A target band gap among films that contain gallium

Calculations with PBEsol in VASP are used to find which of 11 films that contain gallium has a band gap of 0.378 eV. Candidates are taken one by one, and a deviation of up to 0.050 eV is accepted.

Earlier calculations give the mean nearest-neighbour distance for each candidate, as listed below.

| candidate | crystal structure | film | mean nearest-neighbour distance (Å) |
|---|---|---|---|
| GaAgO2(11-20) | R-3m | 7.5 Å | 1.948 |
| Al4GaP5(100) | I-4 | 8.6 Å | 2.316 |
| Ga2InSb3(100) | Imm2 | 6.6 Å | 2.678 |
| AlGaInN3(11-20) | P3m1 | 6.5 Å | 1.894 |
| AlGa4Sb5(100) | Imm2 | 6.5 Å | 2.650 |
| Ga2In3As3P2(11-20) | R3m | 6.2 Å | 2.476 |
| AlGaAsN(11-20) | R3m | 7.0 Å | 2.021 |
| GaSb(10-10) | wurtzite | 11.2 Å | 2.619 |
| Ga3NO3(0001) | P6_3/m | 6.2 Å | 1.800 |
| AlGaSbAs(11-20) | R3m | 10.5 Å | 2.503 |
| AlGaInAs3(11-20) | P3m1 | 8.2 Å | 2.471 |

The search relies on a trend seen in earlier results for films that contain gallium. Those with a larger mean nearest-neighbour distance mostly have a smaller band gap.

AlGaInN3(11-20) is calculated first. The result is 1.168 eV. Too high. The search moves to a larger mean nearest-neighbour distance and takes AlGaInAs3(11-20) (2.471 Å). Its result is 1.043 eV. The value lies above the target, so the next candidate needs a larger mean nearest-neighbour distance. Ga2InSb3(100), with 2.678 Å, gives 0.000 eV. Joining the last two results by a straight line suggests a mean nearest-neighbour distance of about 2.603 Å. GaSb(10-10), at 2.619 Å, is the nearest remaining candidate and gives 0.371 eV. That settles it: this is the crystal that was looked for.